Calculations with PBEsol in VASP 6.6.1 determine the strain along [0001] under uniaxial stress at which the uniaxial stress of Zn3Cd2Se2S3 (R3m) comes to -2.50 GPa, within 0.30 GPa. Runs are available only at -3, -1.5, +1.5 and +3 %.

The run at +3 % comes first and gives 2.82 GPa.

It is known that more stretching needs more tensile stress. The value so far being too high, +1.5 % was chosen next and gave 1.40 GPa.

A linear estimate points to roughly -2.6 %, so the next run is at the nearest setting, -3 %. It gives -2.68 GPa.

This is within the tolerance. The search ends after three runs.